## A search of films with (110) faces for a specified ionisation energy

From 9 films with (110) faces, a crystal is to be identified whose ionisation energy is 5.3 eV, within 0.1 eV. The ionisation energy is obtained one candidate at a time from r2SCAN calculations in VASP. Earlier calculations provide the mean nearest-neighbour distance for every candidate, as shown below.

<table>
<tr><th>candidate</th><th>crystal structure</th><th>film</th><th>mean nearest-neighbour distance (Å)</th></tr>
<tr><td>GaAs(110)</td><td>zinc blende</td><td>6.1 Å</td><td>2.4406</td></tr>
<tr><td>CdSe(110)</td><td>zinc blende</td><td>4.3 Å</td><td>2.5797</td></tr>
<tr><td>BN(110)</td><td>zinc blende</td><td>11.5 Å</td><td>1.5294</td></tr>
<tr><td>SnS2(110)</td><td>I-42d</td><td>6.1 Å</td><td>2.4382</td></tr>
<tr><td>BaSe(110)</td><td>rock salt</td><td>9.3 Å</td><td>3.1677</td></tr>
<tr><td>AlSb(110)</td><td>zinc blende</td><td>17.6 Å</td><td>2.6658</td></tr>
<tr><td>AlN(110)</td><td>zinc blende</td><td>15.5 Å</td><td>1.8607</td></tr>
<tr><td>Al2SbAs(110)</td><td>–</td><td>9 Å, As at the surface</td><td>2.5192</td></tr>
<tr><td>AlP(110)</td><td>zinc blende</td><td>15.5 Å</td><td>2.3458</td></tr>
</table>

Among films with (110) faces, the ionisation energy has in earlier results mostly fallen as the mean nearest-neighbour distance rises, and the search is guided accordingly.

The search begins with BaSe(110). Its ionisation energy is calculated to be 4.1 eV. The result lies below the target. The next choice is therefore Al2SbAs(110), whose mean nearest-neighbour distance of 2.5192 Å is smaller. Its result is 5.2 eV. As this agrees with the target value of 5.3 eV within the tolerance, this crystal is the one sought.